The task is to find the biaxial strain in the (110) plane at which Fe (I4/mmm) has a maximum zone-centre vibration frequency of 278.56 cm⁻¹, within 1.00 cm⁻¹. Each trial is a PBE calculation in VASP. Only the settings -3.6, -2.4, -1.2 and 0 % can be computed. Intermediate values are not available.

The first run, at -2.4 %, gives 276.10 cm⁻¹. The value is below the target. One run alone does not show the direction to move in, so we try -1.2 % next and obtain 272.26 cm⁻¹. Drawing a straight line through the two most recent results, we expect the target near -3.2 %. We therefore run at -3.6 %, the closest setting to hand, and obtain 281.24 cm⁻¹. The neighbouring settings -3.6 % and -2.4 % give results on either side of the target of 278.56 cm⁻¹, and neither is within the tolerance. Of the two, -2.4 % comes closer, with 276.10 cm⁻¹. If the result varied linearly between them, the target would be reached at about -3.0 %.